What we want is the pressure at which VSnS4 (Cmmm) has a lattice parameter c of 3.6389 Å, give or take 0.0020 Å. To find it, we run SevenNet-0 calculations in SevenNet 0.13.0. Here the choice is fixed in advance: a run is possible at 0, 1, 2 and 3 GPa and at no other setting.

Our first run is at 0 GPa, and it returns 3.6591 Å. Here is the reasoning. The value is too high, and pressure usually shortens the lattice parameters. Following that, we pick 2 GPa and get 3.6387 Å. So we are within the tolerance of the target and can stop here. If we interpolate between the runs, we'd hit exactly 3.6389 Å at roughly 1.98 GPa.